Pressure as a control on the mean nearest-neighbour distance of Ga2In3As3P2 (R3m)

For Ga2In3As3P2 (R3m), we search for the pressure that yields a mean nearest-neighbour distance of 2.4790 Å within 0.0020 Å, running PET-MAD-S 1.6 calculations in UPET 0.3.1. We restrict the runs to 0, 1, 2 and 3 GPa, and no intermediate settings are computed.

Starting at 0 GPa, we find 2.4842 Å. The current result is too high, and pressure usually brings the atoms closer together. The next run therefore uses 2 GPa and yields 2.4617 Å.

The target sits between the values at 0 GPa and 2 GPa. The intermediate setting 1 GPa gives 2.4725 Å. Neither 0 GPa nor 1 GPa brings the result within the tolerance, although the target of 2.4790 Å lies between their values. The search therefore reports 0 GPa as the closest, with 2.4842 Å, and estimates from a straight line between the two that the target lies at about 0.4 GPa.